At which thickness of a film with (111) faces the minimum direct gap of CaF2 (fluorite) comes to 7.06 eV, within 0.01 eV, is settled here by calculations with PBEsol in VASP 6.6.1. Within this work, runs are possible at 6.3, 9.4, 12.5 and 15.7 Å and at no other settings.

The first run, at 9.4 Å, gives 6.99 eV. One run does not reveal in which direction a higher value lies, so a second run is made at 15.7 Å. The result is 7.06 eV. Here the tolerance is met, and the search stops after two runs in total.